Target: a mean nearest-neighbour distance of 2.050 Å ± 0.002 Å for TiN (rock salt). Runs with PBE in Quantum ESPRESSO 7.5 vary the thickness of a film with (110) faces until the target is met. Runs are possible only at 6, 7.5, 9 and 10.5 Å.

The first try uses 7.5 Å and yields 2.028 Å. The value is too low. To learn which way it moves, we run at 10.5 Å as well and obtain 2.059 Å. The results at 7.5 Å and 10.5 Å bracket the target, so 9 Å, between them, comes next and gives 2.049 Å. The value falls within the tolerance. No further run is needed.